Screening crystals that contain iridium by longitudinal speed of sound

The goal is a longitudinal speed of sound of 3.40 km/s, within 0.05 km/s. The candidates are 13 crystals that contain iridium. We calculate them one after the other with PET-OMat-S, using UPET. Earlier calculations give the volume per atom of each candidate. The table lists them.

| candidate | structure | volume per atom (Å³) |
|---|---|---|
| NiIrSiGe | Pmn2_1 | 14.276 |
| CuIr | R-3m | 13.445 |
| NiIrGe2 | Pmn2_1 | 15.038 |
| NiPtIr2Si4 | Pm | 14.203 |
| VNiIr2Si4 | P4/mmm | 12.700 |
| Al3CoNiIr | P3m1 | 12.624 |
| Al3NiPtIr | P4mm | 13.509 |
| ThIr | Cmcm | 23.741 |
| AlCoIr2 | P3m1 | 13.529 |
| AuIrS2 | R-3m | 19.639 |
| Al4Ni2IrRu | Pmm2 | 12.885 |
| TaIr | P4/mmm | 16.134 |
| IrSn | P6/mmm | 20.476 |

Among crystals that contain iridium, the longitudinal speed of sound is mostly lower where the volume per atom is larger. This is known from earlier results. We choose candidates with it in mind. First we calculate NiIrGe2. Its longitudinal speed of sound is 4.58 km/s. This is too high. So we pick a crystal with a larger volume per atom: AuIrS2, with 19.639 Å³. It gives 4.09 km/s. The result is too high, so we go to a larger volume per atom. The next candidate is ThIr (volume per atom 23.741 Å³). We get 3.39 km/s. This is the crystal we were looking for.